# Setting the minimum direct gap of GeO2 (rutile) through the pressure

Here is the question. At which pressure does the minimum direct gap of GeO2 (rutile) reach 1.72 eV, within 0.03 eV? We answer it with PBEsol calculations in VASP. Nothing between the listed points is computed. The available settings are 0, 3, 6, 9 and 12 GPa.

Start with 0 GPa. The value comes out at 1.56 eV. At the extreme setting used first, the computed value is too low. The remaining settings lie on a single side, and 6 GPa is taken next. It gives 1.86 eV. From a straight line through the last two runs, the target sits at roughly 3.2 GPa. Running at 3 GPa, the closest option, gives 1.71 eV. That is close enough to the target. The search took three runs.